Sr2HfTiO6 (P4/mmm): finding the pressure that gives a chosen change in volume per atom

We seek the pressure at which the change in volume per atom of Sr2HfTiO6 (P4/mmm) comes to -2.058 %, within 0.200 %. Each run is a calculation with PET-OMat-S in UPET. Only the settings 1.5, 3, 4.5 and 6 GPa can be computed.

At 4.5 GPa, the calculation yields -2.574 %.

With the value below the target, a probe at 6 GPa follows. It returns -3.356 %.

A linear estimate from the last two runs puts the target near 3.5 GPa. We run at 3 GPa, the closest available setting, and obtain -1.755 %.

The results for 3 GPa and 4.5 GPa enclose the target of -2.058 %. These two settings are adjacent among those available. Neither is close enough to the target. The better of the pair is 3 GPa, at -1.755 %. A straight line through both results crosses the target at roughly 3.6 GPa.

All of these runs are collected in the following table. They appear in the order in which they were carried out.

| pressure (GPa) | change in volume (%) |
|---|---|
| 4.5 | -2.574 |
| 6 | -3.356 |
| 3 | -1.755 |